**Search for a target formation energy among crystals that contain indium**

The question was which of 11 crystals that contain indium had a formation energy of -0.9764 eV/atom, within 0.0600 eV/atom. I calculated the formation energy for one candidate at a time with SevenNet-l3i5 in SevenNet. The mean nearest-neighbour distance of each candidate was already known from earlier calculations:

```
candidate            mean nearest-neighbour distance (Å)
GaIn4As4P (R3m)                                   2.5829
In2SbP (P3m1)                                     2.6677
Ga3InO6 (R32)                                     2.0002
GaInTe2 (I222)                                    2.8995
In3Sb2As (P3m1)                                   2.7795
AlGaInSb3 (P3m1)                                  2.7217
In4CO4 (Cmc2_1)                                   2.1099
In3Ni2Au (Cccm)                                   2.6890
YScGaInN4 (R-3m)                                  2.2855
AlInAs2 (P-4m2)                                   2.5474
Ba3In2O5F2 (I4/mmm)                               2.3798
```

Earlier results for crystals that contain indium showed that those with a larger mean nearest-neighbour distance mostly had a higher formation energy, so I used that to guide the choice.

The search began with AlInAs2, for which I got -0.3611 eV/atom.

That was too high, so I took a crystal with a smaller mean nearest-neighbour distance next: YScGaInN4, with a mean nearest-neighbour distance of 2.2855 Å. It gave -0.7993 eV/atom.

From a linear estimate based on the last two results, the target corresponded to a mean nearest-neighbour distance of roughly 2.1797 Å. The closest remaining candidate was In4CO4, at 2.1099 Å, which gave -0.9404 eV/atom.

That matched the target of -0.9764 eV/atom within the tolerance, which made this crystal the answer.